Among 11 crystals of space group C2/m, we searched for one with a Fermi velocity of 3.686 ×10⁵ m/s, within 0.100 ×10⁵ m/s, calculating the Fermi velocity with r2SCAN in the unnamed code for one candidate at a time. The calculations were carried out on structures relaxed with PBEsol. The table below gives the known mean atomic mass of each candidate.

| candidate | mean atomic mass (u) |
|---|---|
| CoRhIr2 | 136.57 |
| RhIr3 | 169.89 |
| IrRu | 146.64 |
| CoPt2Rh | 138.00 |
| FeNi | 57.27 |
| NiPd | 82.56 |
| CoRh | 80.92 |
| CoNi2Rh | 69.81 |
| AlCo | 42.96 |
| FePd | 81.13 |
| CoPd2Rh | 93.67 |

Earlier results for crystals of space group C2/m showed that those with a higher mean atomic mass mostly had a higher Fermi velocity. This trend guided the choice of candidates. We began with IrRu, which gave 6.853 ×10⁵ m/s. The value lay above the target, and the search moved to a lower mean atomic mass. The candidate AlCo, with a mean atomic mass of 42.96 u, gave 2.981 ×10⁵ m/s. A linear estimate from the last two results indicated a mean atomic mass of about 61.84 u. The nearest remaining candidate, FeNi (57.27 u), yielded 3.485 ×10⁵ m/s. Drawing a straight line through the last two results gave an estimated mean atomic mass of about 62.98 u. The closest remaining candidate was CoNi2Rh, with 69.81 u, which gave 3.476 ×10⁵ m/s. Contrary to the guiding tendency, the result for CoNi2Rh moved away from the target. Factors other than the mean atomic mass evidently played a role, and the search continued. Since the value fell short of the target, the next candidate was chosen with a higher mean atomic mass. The calculation for CoRh (80.92 u) yielded 3.632 ×10⁵ m/s. This crystal was accordingly the one sought, and no further candidates were examined after five runs.